**Finding the biaxial strain in the (11-20) plane at which SiGe5 (P3m1) has a given mean nearest-neighbour distance**

Find the biaxial strain in the (11-20) plane for which the mean nearest-neighbour distance of SiGe5 (P3m1) equals 2.4479 Å, within 0.0010 Å. The calculations use MACE-MPA-0 and run in MACE 0.3.16. Calculations are available only at 0, +0.75, +1.5 and +2.25 %.

The first setting is +1.5 %. The value there is 2.4543 Å. We have a value that is too high. It is known that stretching a crystal usually moves its atoms apart. This points to 0 % as the next setting. That run gives 2.4406 Å. Fit a straight line to the last two points. The target falls at about +0.80 %. So the next run is at +0.75 %. It gives 2.4473 Å. That is within the tolerance, and no further run is needed.